### A screen of crystals of the CsCl type for a chosen density

We sought, among 11 crystals of the CsCl type, one with a density of 14.0 g/cm³, within 0.4 g/cm³. The density was calculated for one candidate at a time, using WC in GPAW.

Each candidate's mean atomic mass, known in advance, appears in the table below.

```
candidate  mean atomic mass (u)
CoSn                         89
GaIr                        131
YCu                          76
GeSe                         76
VPt                         123
SnSe                         99
PbSe                        143
GaCo                         64
MnRu                         78
BaSe                        108
TaPt                        188
```

Guided by earlier results for crystals of the CsCl type, candidates were chosen on the basis that a higher mean atomic mass mostly goes with a higher density among them.

1. With CoSn as the first candidate, the density is 9.8 g/cm³.
2. With the value below the target, we turned to VPt, whose mean atomic mass is higher at 123 u, giving 13.8 g/cm³.

This crystal is therefore the one sought, and the search ended after two runs.